A maximum zone-centre phonon frequency without LO shift target and a screen of crystals that contain germanium

Among 13 crystals that contain germanium, which one reaches a maximum zone-centre phonon frequency without LO shift of 495 cm⁻¹, within 30 cm⁻¹? Candidates are calculated one by one with LDA in the unnamed code.

Based on earlier calculations, the candidates have the following bulk modulus:

| candidate | bulk modulus (GPa) |
|---|---|
| Si2Ge3C (I-4m2) | 103.4 |
| SiGe (zinc blende) | 84.7 |
| HfSiGe2O8 (C2/m) | 255.7 |
| Si11Ge (R3) | 94.8 |
| NbAlSiGeO8 (I-4m2) | 238.2 |
| SiGeSn2 (Pmm2) | 59.1 |
| Mg8SiGe2Sn (I4/mmm) | 54.2 |
| ZnCo6GeC2 (P4/mmm) | 272.5 |
| LuNbSiGeO8 (I-4m2) | 224.2 |
| Cs2GeI5Br (I4mm) | 18.0 |
| CuGeAs (half-Heusler) | 104.1 |
| LaCo2Ge (R-3m) | 113.3 |
| Si7Ge3 (Cm) | 89.6 |

To pick the next candidate, it helps that earlier results for crystals that contain germanium show the maximum zone-centre phonon frequency without LO shift mostly rising with the bulk modulus: a higher bulk modulus tends to mean a higher maximum zone-centre phonon frequency without LO shift. A first run on ZnCo6GeC2 yields 821 cm⁻¹. That is too high, so a crystal with a lower bulk modulus comes next: LuNbSiGeO8, whose bulk modulus is 224.2 GPa. It gives 1045 cm⁻¹. Against expectation, LuNbSiGeO8 lands further from the target, which shows that bulk modulus isn't the only factor. With the last result too high, SiGeSn2 follows (bulk modulus 59.1 GPa, which is lower), and it gives 343 cm⁻¹. From a linear estimate, the target should be near a bulk modulus of 94.8 GPa. Among the remaining crystals, Si11Ge (94.8 GPa) is closest and gives 504 cm⁻¹. This crystal matches 495 cm⁻¹ within tolerance, which ends the search.